The aim is to find, among 11 crystals that contain platinum, a crystal whose longitudinal speed of sound comes to 4.549 km/s within 0.030 km/s. The longitudinal speed of sound of one candidate at a time is calculated with EAM in LAMMPS 22 Jul 2025.

Values of the mean nearest-neighbour distance for all candidates, taken from earlier calculations, appear in the following table.

| candidate | mean nearest-neighbour distance (Å) |
|---|---|
| Ni12Pd2Pt (C2/m) | 2.50 |
| Ag4Pt (R-3m) | 2.82 |
| Fe3Ni5Pt4 (Pmmm) | 2.53 |
| Fe7CoNi5Pt (P4mm) | 2.51 |
| Fe3Pd4Pt (I4/mmm) | 2.66 |
| Co3Pt2 (C2/m) | 2.55 |
| AgPt (NiAs type) | 2.74 |
| Ag2Pt3 (C2/m) | 2.73 |
| Fe2Co3Cu2Pt7 (P4mm) | 2.61 |
| Fe2Ni2PdPt3 (Pmm2) | 2.57 |
| Fe6PdPt (P4/mmm) | 2.57 |

For crystals that contain platinum, earlier results show that the mean nearest-neighbour distance and the longitudinal speed of sound mostly move in opposite directions, with a larger mean nearest-neighbour distance usually meaning a lower longitudinal speed of sound. This pattern guided which candidates were tried.

1. For Fe3Ni5Pt4, the first crystal tried, the result is 4.300 km/s.
2. To bring the value up, the search turns to Ni12Pd2Pt, which has a smaller mean nearest-neighbour distance of 2.50 Å. Its result is 5.006 km/s.
3. From a straight line through the previous two points, the target should correspond to a mean nearest-neighbour distance of about 2.52 Å. The candidate nearest to this is Fe7CoNi5Pt, with 2.51 Å, which gives 4.608 km/s.

The search ended after three runs without a match. Taken together, the results so far and the rule that guided the search point to a crystal with a mean nearest-neighbour distance between 2.51 Å and 2.53 Å, but none of the untried candidates falls in that range. The closest result was that of Fe7CoNi5Pt, at 4.608 km/s.